This section finds the biaxial strain in the (001) plane giving Sr2HfTiO6 (Amm2) a band gap of 2.61 eV, within 0.01 eV, using LDA calculations in GPAW. The data set contains runs at -0.75, 0, +0.75 and +1.5 % and at no other settings.

A first calculation at −0.75 % gives 2.66 eV.
The search started at an end of the setting range. That run gave a value above the target, so the remaining candidates all lie on one side of it. +0.75 % is next and gives 2.54 eV.
A straight line through the last two runs reaches the target at about −0.12 %. The nearest available setting is 0 %, which gives 2.61 eV.
This value meets the target within the tolerance, and the search is finished after three runs.

For reference, the complete list of runs follows, ordered by time of execution.

| strain (%) | band gap (eV) |
|---|---|
| −0.75 | 2.66 |
| 0.75 | 2.54 |
| 0 | 2.61 |